# Selecting from crystals of two elements by Young's modulus

Using MACE-MPA-0 in MACE, we calculate the Young's modulus of 15 crystals of two elements one at a time until one comes to 350.06 GPa, within 10.00 GPa.

From earlier calculations, the candidates have these values of volume per atom:

| candidate | structure | volume per atom (Å³) |
|---|---|---|
| Si7Ge | P-43m | 20.757 |
| Co2Ir | CdI2 type | 12.447 |
| NbW3 | Cmmm | 16.526 |
| Sn3N4 | P6_3/m | 17.071 |
| SnO2 | Pbca | 13.080 |
| ZnS | zinc blende | 20.209 |
| ZnCl2 | I-42d | 29.706 |
| YSn3 | Cu3Au type | 26.343 |
| WB2 | P6/mmm | 8.754 |
| LaSn4 | Cmcm | 28.081 |
| LaGa2 | P6/mmm | 24.179 |
| AlW7 | Cmmm | 15.816 |
| Si5Sn | P3m1 | 22.826 |
| MnPt3 | Cu3Au type | 15.166 |
| Mg7V | Fm-3m | 21.678 |

Earlier results for crystals of two elements show that those with a larger volume per atom mostly have a lower Young's modulus. This guides the choice of the next candidate. The search begins with AlW7, which gives 312.63 GPa. That is too low, so next we take a crystal with a smaller volume per atom: SnO2, whose volume per atom is 13.080 Å³. It gives 182.20 GPa. Contrary to the rule of thumb, SnO2 takes us further from the target. The volume per atom is clearly not the only factor, and the search goes on. To bring the value up, we pick WB2, whose volume per atom of 8.754 Å³ is smaller. This yields 355.94 GPa. That matches 350.06 GPa within the tolerance, so this crystal is the one sought, found after three runs.